Which of the crystals that contain copper has the wanted basal-plane phonon-limited resistivity at 300 K

Among 12 crystals that contain copper, we look for a basal-plane phonon-limited resistivity at 300 K of 4.66 μΩ cm with a tolerance of 0.80 μΩ cm. The basal-plane phonon-limited resistivity at 300 K of each candidate is calculated with PBEsol in the unnamed plane-wave code, one at a time.

Before choosing, we collect what is already known. Earlier calculations provide the Drude plasma energy for each candidate:

```json
[
  {"candidate": "Al3NiCuPt", "structure": "P4mm", "Drude plasma energy (eV)": 6.26},
  {"candidate": "NiCuRu2", "structure": "P3m1", "Drude plasma energy (eV)": 5.56},
  {"candidate": "CuAgGe2", "structure": "P-3m1", "Drude plasma energy (eV)": 7.58},
  {"candidate": "Hf2AlCu", "structure": "P4/mmm", "Drude plasma energy (eV)": 4.23},
  {"candidate": "Ti2AlCu", "structure": "P4mm", "Drude plasma energy (eV)": 3.52},
  {"candidate": "Al2Cu", "structure": "I4/mcm", "Drude plasma energy (eV)": 8.75},
  {"candidate": "Al3NiCu2", "structure": "P4/mmm", "Drude plasma energy (eV)": 6.49},
  {"candidate": "CuAgSn2", "structure": "P-3m1", "Drude plasma energy (eV)": 7.47},
  {"candidate": "TaCuW2", "structure": "P4mm", "Drude plasma energy (eV)": 3.88},
  {"candidate": "Al3NiCuRu", "structure": "P4mm", "Drude plasma energy (eV)": 5.29},
  {"candidate": "Sr2NiCuAs2", "structure": "P-6m2", "Drude plasma energy (eV)": 3.31},
  {"candidate": "AlCu2Pt", "structure": "I-4m2", "Drude plasma energy (eV)": 6.89}
]
```

To decide which candidate to try, we use what is known about crystals that contain copper. Earlier results show that those with a higher Drude plasma energy mostly have a lower basal-plane phonon-limited resistivity at 300 K.

Candidate 1 is Al3NiCuRu, with a calculated basal-plane phonon-limited resistivity at 300 K of 11.51 μΩ cm. To lower the result, we choose a higher Drude plasma energy. The candidate Al3NiCuPt (6.26 eV) gives 11.24 μΩ cm. Too high. Following the rule of thumb, we pick CuAgSn2, with a higher Drude plasma energy of 7.47 eV. The result is 6.99 μΩ cm. Linear estimate: a Drude plasma energy of about 8.13 eV. Nearest candidate left: CuAgGe2, with 7.58 eV. Result: 14.25 μΩ cm. The result for CuAgGe2 moved away from the target, against the rule of thumb. So the Drude plasma energy does not decide everything. The search continues. To lower the result, we choose a higher Drude plasma energy. The candidate Al2Cu (8.75 eV) gives 5.22 μΩ cm. The value is within the tolerance. This crystal is therefore the one sought, and the search ends after five runs.